Goal: the share of Ti replaced by Nb that brings the transverse speed of sound of TiC (rock salt) to 5.7 km/s, within 0.1 km/s. Each run is a calculation with PBEsol in Quantum ESPRESSO 7.5. The calculations can be set up at 0, 25, 50 and 100 %, and at no other settings.

At 100 % the result is 5.1 km/s. The starting point was the extreme setting, and the value it produced was too low. Because no setting lies further out, the remaining candidates are all on one side. Running 50 % gives 5.7 km/s. That is close enough to the target of 5.7 km/s, and the search stops after two runs.